### Screening of crystals that contain copper for a target longitudinal speed of sound

Target: a longitudinal speed of sound of 4.05 km/s, within 0.10 km/s. Candidates: 9 crystals that contain copper. Method: SevenNet-l3i5 in SevenNet, one candidate per run.

Candidates and their known mean atomic masses:

| candidate | structure | mean atomic mass (u) |
|---|---|---|
| Cu2S | Cmcm | 53.1 |
| MnCu3 | Cu3Au type | 61.4 |
| AlCoCu2 | Cmmm | 53.3 |
| NiCuPd2Sn4 | C2/m | 101.2 |
| HfTiInCuO6 | R3 | 50.1 |
| CoCu | Cm | 61.2 |
| Cu4Au3PdSn4 | Amm2 | 118.9 |
| NaCuO2 | C2/m | 29.6 |
| InCuAu2 | P3m1 | 143.1 |

Earlier results for crystals that contain copper show that those with a higher mean atomic mass mostly have a lower longitudinal speed of sound. This guides the choice of candidates. The search starts with AlCoCu2, which gives 5.70 km/s. The result exceeds the target. The next candidate has a higher mean atomic mass: NiCuPd2Sn4 (101.2 u), which gives 3.62 km/s. Below target. Next is MnCu3, with a lower mean atomic mass (61.4 u). Result: 4.75 km/s. The search ends without a match. Based on the results so far and the selection rule, the wanted crystal should have a mean atomic mass between 61.4 u and 101.2 u, but none of the remaining candidates falls in that range. The closest result was that of NiCuPd2Sn4, at 3.62 km/s.